Which of 13 crystals that contain aluminium has a transverse speed of sound of 2.662 km/s, within 0.100 km/s? The transverse speed of sound is calculated with PBE in the unnamed plane-wave code, one candidate at a time.

The table below gives the mean atomic mass of each candidate, known in advance.

```
candidate	structure	mean atomic mass (u)
Cr3AlCd2S8	R-3m	47.45
Al3In3SbAs2P3	Pm	65.83
Sc4AlN5	R-3m	27.68
GaAlN2	R-3m	31.18
Be2Al3GaO8	Pm	21.19
Al5GaAs3P3	P31m	43.53
AlGa2InAs4	Cm	72.62
GaAlSb2	Cm	85.06
ScAl2InO6	R3	30.97
Al2CoCu	Heusler	44.11
Al6Sb3As2P	Cm	59.00
Al2AsP	P-4m2	39.96
AlGaAsN	P222_1	46.41
```

Previous results for crystals that contain aluminium suggest a link: a higher mean atomic mass mostly comes with a lower transverse speed of sound. The choice of candidates follows this.

For a start, Sc4AlN5 is taken. Its transverse speed of sound is 5.887 km/s.

The result is above the target. A crystal with a higher mean atomic mass is next, AlGa2InAs4 at 72.62 u, and it gives 2.695 km/s.

That settles it: this is the crystal that was looked for.